### Tuning the density of BiSb3Te5Se (R3m) by strain along [001] under uniaxial stress

At which strain along [001] under uniaxial stress does the density of BiSb3Te5Se (R3m) come to 6.96 g/cm³, within 0.01 g/cm³? The question is addressed by calculations with PBE+D3(BJ), carried out in the unnamed plane-wave code. Because the runs were restricted to -1.5, -0.75, 0, +0.75 and +1.5 %, intermediate settings are not considered here.

The search begins at 0 %, where the result is 6.91 g/cm³. As the result is too low and stretching a crystal usually lowers its density, the search moves to -1.5 %. That run gives 6.95 g/cm³. This lies within the tolerance, and the search ends.